Thickness of a film with (010) faces required for a given electron affinity of MgGeN2 (Pna2_1)

This search looks for the thickness of a film with (010) faces that gives MgGeN2 (Pna2_1) an electron affinity of 3.15 eV, allowing 0.01 eV. All runs are done in SIESTA with PBE+D3. All calculations start from structures relaxed earlier with PBEsol. Runs are possible only at the following settings: 6.6, 10, 13.3 and 16.6 Å.

Run 1 is made at 10 Å. Result: 3.07 eV. The result falls short of the target, and one run gives no direction. The second run, at 13.3 Å, yields 3.01 eV. Since the result moved away from the target, the search turns to 6.6 Å. It gives 3.14 eV. This is within the tolerance of the target, and the search stops after three runs.